In this example we have 11 films that contain tellurium and want to find one whose ionisation energy is 5.860 eV, within 0.050 eV. The ionisation energy is calculated for one candidate at a time, using HSE06 in VASP 6.6.1. For these calculations we started from crystal structures that had been relaxed with r2SCAN. Earlier calculations have already provided the band gap for every candidate, as shown in the table below.

| candidate | crystal structure | film | band gap (eV) |
|---|---|---|---|
| MgZnCd3Te5(11-20) | R3m | 9.0 Å | 2.426 |
| SnPbTeSe(100) | P4/nmm | 6.6 Å | 0.692 |
| Sn4PbTe4Se(100) | I4/mmm | 8.8 Å | 0.865 |
| HgTe(110) | zinc blende | 9.2 Å | 1.339 |
| Ge2TeSe(010) | Cm | 4.0 Å | 1.410 |
| GeSn4Te4Se(11-20) | R3m | 8.7 Å | 1.061 |
| Zn5Te4Se(010) | Cm | 4.2 Å | 3.300 |
| SnTe(110) | rock salt | 4.5 Å | 1.359 |
| Cd2HgTe2Se(11-20) | P3m1 | 4.5 Å | 2.360 |
| PbTe(010) | NiAs type | 15.5 Å | 0.828 |
| Sn3TeSeS(11-20) | P3m1 | 4.2 Å | 1.655 |

For films that contain tellurium, earlier results suggest that a larger band gap usually goes together with a higher ionisation energy. This gives us a useful hint about which candidate to try next.

1. To get started, we calculate HgTe(110) and obtain 5.367 eV.
2. That falls short of the target, so we move to a larger band gap and calculate MgZnCd3Te5(11-20) (2.426 eV). The result is 5.901 eV.

This crystal therefore meets the target of 5.860 eV within the tolerance, and the search stops after two runs.